Calculations with r2SCAN in GPAW are used to find, among 11 crystals of space group I-4, one whose effective hole mass is 0.66 mₑ within 0.03 mₑ. Candidates are taken one at a time. The table below gives the band gap of each candidate, taken from earlier calculations.

\begin{tabular}{lr}
\hline
candidate & band gap (eV) \\
\hline
InPS4 & 2.86 \\
ZnBeSn2As4 & 0.80 \\
ZrSnSe4 & 1.24 \\
Be2GeSnP4 & 1.19 \\
In2CdSe4 & 1.44 \\
Al5AsP4 & 1.90 \\
ZnGaInTe4 & 1.43 \\
Al4InSb4P & 1.51 \\
Be2SiGeP4 & 1.10 \\
ZnCu2GeSe4 & 0.31 \\
Mg2SiGeP4 & 1.74 \\
\hline
\end{tabular}

The choice is guided by earlier results for crystals of space group I-4: within that group, those with a larger band gap mostly show a larger effective hole mass.

1. The first candidate is ZnBeSn2As4, with an effective hole mass of 0.13 mₑ.
2. The result is below the target, which points to a crystal with a larger band gap. Al5AsP4, whose band gap is 1.90 eV, gives 0.35 mₑ.
3. That falls short, so the next candidate is InPS4, with a larger band gap of 2.86 eV. The calculation gives 0.87 mₑ.

Summary of the unsuccessful search: according to the rule used and the results to date, the required band gap lies between 1.90 eV and 2.86 eV. No candidate left untried falls in that range. Closest value: 0.87 mₑ, obtained for InPS4.